Lattice parameter c of FeCoSi4 (R-3m) as a function of pressure

This section searches for the pressure that gives FeCoSi4 (R-3m) a lattice parameter c of 18.1523 Å, with a tolerance of 0.0200 Å. All runs use rev-vdW-DF2, as implemented in CP2K. Calculations are available only at 0, 5, 10 and 15 GPa.

A first calculation at 0 GPa gives 18.5875 Å. The value so far is too high. Since pressure usually shortens the lattice parameters, the next setting is 5 GPa, which gives 18.4291 Å. The last two runs, joined by a straight line, point to about 13.7 GPa. At 15 GPa, the nearest available setting, the result is 18.1431 Å. This meets the target of 18.1523 Å within the tolerance, and no further runs are needed.